The task is to find the pressure at which the mean nearest-neighbour distance of ZnCu2GeTe4 (I-4) reaches 2.5201 Å, within 0.0040 Å. Calculations with PET-OMAD-S in UPET answer it. Only 0, 1.5, 3, 4.5 and 6 GPa can be used. Other settings are not available for runs.

The opening run uses 6 GPa. It yields 2.4895 Å. The value so far is too low. It is known that pressure usually brings the atoms closer together. The next setting is therefore 4.5 GPa. It gives 2.5049 Å. A linear estimate from the last two runs points to about 3.0 GPa. The closest setting that can be used is 3 GPa. The result there is 2.5221 Å. The run at 3 GPa gives 2.5221 Å. That meets the target of 2.5201 Å. The search took three runs.

Below is the full list of runs. The rows follow the order of the calculations.

```
pressure (GPa)  mean nearest-neighbour distance (Å)
6                                            2.4895
4.5                                          2.5049
3                                            2.5221
```